# Search among films with (010) faces for a given ionisation energy

Among 12 films with (010) faces, we look for one with an ionisation energy of 7.27 eV, to within 0.20 eV. Candidates are calculated one after another with PBEsol in CP2K. The structures used here are those relaxed with r2SCAN. The table gives the band gap of the candidates, taken from earlier calculations.

```
candidate,crystal structure,film,band gap (eV)
Ge2Sb2Te5(010),Cm,6.0 Å,0.8
AlGa2In2P5(010),Cm,7.9 Å,1.3
CuAgS(010),Pnma,7.9 Å,1.6
ZrHfO4(010),Pc,10.5 Å,4.0
Sr3P4(010),Fdd2,4.3 Å,1.3
Li5AlO4(010),Pmmn,12.8 Å,3.3
HgP4(010),P2_1/c,7.8 Å,0.4
YNbO4(010),C2/c,5.5 Å,4.1
Ge2SiN4(010),P2_1/m,6.0 Å,1.4
Ga4CdBi4S(010),R3m,6.6 Å,0.1
YScN2(010),C2/m,9.9 Å,0.6
AlGa2InP4(010),Cm,7.8 Å,1.7
```

For films with (010) faces, earlier results indicate that the ionisation energy is mostly higher where the band gap is larger. The choice of candidates follows this trend.

We start with YScN2(010). The result is 3.20 eV. The value is below the target. The next candidate, YNbO4(010), has a larger band gap of 4.1 eV and yields 7.18 eV. This crystal meets the target 7.27 eV within the tolerance, so it is the one sought. The search ends after two runs.